Task: find the biaxial strain in the (100) plane that gave Ga3AlAs4 (I-42m) a band gap of 1.35 eV, to within 0.01 eV. The calculations were done with GLLB-SC in GPAW. The calculations started from structures that had been relaxed with r2SCAN. Calculations were limited to the settings 0, +0.5, +1 and +1.5 %.

The first run, at +1.5 %, gave 1.25 eV.
With the first run at the end of the available range and its result too low, every remaining candidate lay on one side. We took +0.5 % next and obtained 1.44 eV.
The linear estimate from the last two runs was about +0.97 %. The closest setting available was +1 %, and it gave 1.34 eV.
This was within the tolerance of the target, and the search ended after three runs.